This search goes through 13 crystals of two elements to find one with a band gap of 2.025 eV, within 0.200 eV. The band gap is calculated with B3LYP in VASP 6.6.1, one candidate at a time. These calculations start from structures that had already been relaxed with PBE.

As a starting point, the known mean atomic mass of every candidate is listed in the table below.

```
candidate,structure,mean atomic mass (u)
ScN,P6_3/mmc,29.48
GaN,wurtzite,41.87
YCl3,P6_3/m,48.81
GeO2,Pbcn,34.88
HfO2,I4_1/amd,70.16
YN,NiAs type,51.46
Na2Se,antifluorite,41.65
GaSb,wurtzite,95.74
FeSe2,Pnnm,71.26
TiO2,P6_222,26.62
NbTe4,P4/mcc,120.66
Ag2O,Pn-3m,77.25
SiO2,Fd-3m,20.03
```

Earlier results for crystals of two elements show that those with a higher mean atomic mass mostly have a smaller band gap. We can use this to guide the choice.

1. We begin with NbTe4. Its calculated band gap is 0.000 eV.
2. This is too low, so a crystal with a lower mean atomic mass is taken next: GaSb, with 95.74 u. It gives 0.336 eV.
3. Because the result is too low, we choose FeSe2, whose mean atomic mass of 71.26 u is lower. Its result is 1.940 eV.

Here we have found the crystal we wanted, after three runs.